I am searching 11 crystals that contain palladium for a Young's modulus of 168 GPa, within 5 GPa, calculating one candidate at a time with MACE-MPA-0 in MACE. From earlier calculations I already have the volume per atom of each candidate:

<table>
<tr><th>candidate</th><th>volume per atom (Å³)</th></tr>
<tr><td>NiPdGe (P3m1)</td><td>14.3</td></tr>
<tr><td>Ni3Au2Pd2Pt (Fmm2)</td><td>14.6</td></tr>
<tr><td>Hg4Pd5 (I4/mmm)</td><td>18.1</td></tr>
<tr><td>CoCu2Pd3Sn6 (P-3m1)</td><td>19.7</td></tr>
<tr><td>Pd6Si2Ge (P-62m)</td><td>14.8</td></tr>
<tr><td>Co2PdSi6 (Immm)</td><td>13.9</td></tr>
<tr><td>Ni3PdSi3Ge (Pm)</td><td>13.2</td></tr>
<tr><td>CoPdRuSi6 (I4mm)</td><td>14.6</td></tr>
<tr><td>FeCo3Ni3Pd (P4mm)</td><td>11.7</td></tr>
<tr><td>Fe3Pd2Re3 (Amm2)</td><td>13.8</td></tr>
<tr><td>Y3Zn2Pd (P4/mmm)</td><td>22.5</td></tr>
</table>

Earlier results for crystals that contain palladium show that those with a larger volume per atom mostly have a lower Young's modulus. I use this to choose the next candidate.

1. Candidate 1 is CoPdRuSi6. Result: 89 GPa.
2. That falls short, so I went to a smaller volume per atom with FeCo3Ni3Pd (11.7 Å³): 235 GPa.
3. A straight line through the last two results puts the target at a volume per atom of about 13.0 Å³. Among those left, Ni3PdSi3Ge comes nearest (13.2 Å³), and it gives 170 GPa.

That matches 168 GPa within tolerance, so I have my crystal.